The task: find, among 13 crystals that contain lead, a crystal whose shear modulus equals 38.9 GPa to within 3.0 GPa. r2SCAN calculations in VASP handle one candidate at a time. The table below lists the volume per atom for each candidate, taken from earlier calculations.

| candidate | structure | volume per atom (Å³) |
|---|---|---|
| AgPb | CsCl type | 23.7 |
| PbSb2O6 | P-31m | 14.7 |
| SnPb2S3 | P-3m1 | 26.0 |
| Ba2TiPbO6 | P4mm | 14.6 |
| Si2Pb | P3m1 | 25.8 |
| MoPbO3 | cubic perovskite | 12.8 |
| Rb2PbCl6 | Fm-3m | 30.1 |
| TaPbNO2 | P4/mmm | 13.4 |
| Si3Pb | P-4m2 | 24.6 |
| Rh3Pb2Te2 | R-3m | 22.1 |
| BaAlPb | P-6m2 | 33.8 |
| CdPbP2 | I-42d | 27.1 |
| CsPbI3 | Cmcm | 47.0 |

We let earlier results guide the choice: for crystals that contain lead, the shear modulus is mostly lower where the volume per atom is larger.

We start with CdPbP2, which gives 26.4 GPa.

The result falls short of the target. Next comes AgPb, whose volume per atom is smaller at 23.7 Å³, and it yields 6.2 GPa.

With AgPb, the value moves the wrong way, which shows that the volume per atom is not the only factor. We keep searching. Since the value is too low, we choose TaPbNO2, with a smaller volume per atom of 13.4 Å³, and obtain 118.9 GPa.

Fitting a straight line to the last two results places the target at a volume per atom of about 20.7 Å³. Rh3Pb2Te2, at 22.1 Å³, is the closest of those left, and its result is 40.0 GPa.

That matches the target 38.9 GPa within the tolerance, and the search stops at this crystal after four runs.